Electronic permittivity of SiS2 (P3_221) as a function of pressure

This section determines, by r2SCAN+D3(BJ)-ATM calculations in the unnamed plane-wave code, the pressure that brings the electronic permittivity of SiS2 (P3_221) to 5.65 within 0.03. Runs can be performed at 0, 1.5, 3 and 4.5 GPa, and at no other setting.

A first calculation at 0 GPa returns 5.48. An extreme setting was used first and gave a value below the target. The search is thus confined to the settings on the opposite side, of which 1.5 GPa is taken next. It yields 5.65. The result lies within the tolerance, so the search ends here.